Here's the question. We have 11 point defects in crystals that contain silicon. Which one has a maximum gap near the Fermi level of 1.8 eV, within 0.1 eV? We calculate the maximum gap near the Fermi level with r2SCAN+D3(BJ)-ATM in the unnamed code, one candidate at a time.

The table below shows the change in volume per atom for each candidate. We have these from earlier calculations.

```
candidate   crystal structure                      defect  change in volume (%)
SiN2                     Pa-3  Nb-doped, cell of 48 atoms                   3.1
Si5GeC4                   I-4  In-doped, cell of 40 atoms                   2.4
Si3N4                    P31c  Te-doped, cell of 28 atoms                   5.0
ZnSiO3                    R-3                    12.5% Sn                   3.6
Sr3SiO                   Imma  Sb-doped, cell of 40 atoms                   0.4
Si2N2O                 Cmc2_1  Se-doped, cell of 60 atoms                   1.2
InSiTe3                 P-31m   P-doped, cell of 30 atoms                  -2.2
Zn2Si2As3P                 C2  Ga-doped, cell of 48 atoms                   0.4
MgSiP2                  I-42d  In-doped, cell of 40 atoms                   0.0
CdSiAs2                 I-42d  Ga-doped, cell of 40 atoms                  -0.2
ZnCu2SiS4              Pmn2_1  Ga-doped, cell of 32 atoms                   1.0
```

In point defects in crystals that contain silicon, earlier results link the two. A larger change in volume per atom mostly means a larger maximum gap near the Fermi level. We let that steer the choice.

First candidate: Ga-doped Zn2Si2As3P. Result: 1.4 eV. The value is too low, so we move to a larger change in volume per atom. We take Ga-doped ZnCu2SiS4 (1.0 %) and get 1.9 eV. That matches 1.8 eV. This is the one. It took two runs.